Which pressure brings the lattice parameter c of PtBi (NiAs type) to a set value?

You vary the pressure for PtBi (NiAs type) until its lattice parameter c comes to 5.450 Å within 0.003 Å. The calculations run in VASP 6.6.1 with PBEsol. You can run the calculation only at 0, 1.5, 3 and 4.5 GPa.

The search begins at 1.5 GPa, which gives 5.470 Å. So far the result is too high. We know that pressure usually shortens the lattice parameters. This tells us which side to search, and the next run uses 4.5 GPa, which gives 5.442 Å. The last two runs, joined by a straight line, suggest about 3.6 GPa. The closest available choice is 3 GPa, and it yields 5.456 Å. The target of 5.450 Å lies between the results for 3 GPa and 4.5 GPa, which are neighbours among the available settings. Neither result falls within the tolerance, so the search ends without a match. The closest is 3 GPa with 5.456 Å, and linear interpolation puts the target at about 3.6 GPa.